## Which share of As replaced by P gives AlGaSbAs (P3m1) the required lattice parameter c

The task is to find the share of As replaced by P at which the lattice parameter c of AlGaSbAs (P3m1) reaches 6.82 Å, within 0.01 Å. PBE calculations in VASP provide the answer. We can run calculations only at 0, 33.3, 66.7 and 100 %.

We start at 0 % and obtain 6.95 Å. The search opens at the extreme end of the range, and the result there is too high. That leaves settings on one side only. We run 33.3 % next and obtain 6.91 Å. The direction is right and the step too small. A run further on, at 66.7 %, yields 6.86 Å. The straight line through the two latest runs hits the target at about 93 %. We take 100 %, the nearest setting, and obtain 6.82 Å. The result lies within the tolerance, which ends the search after four runs.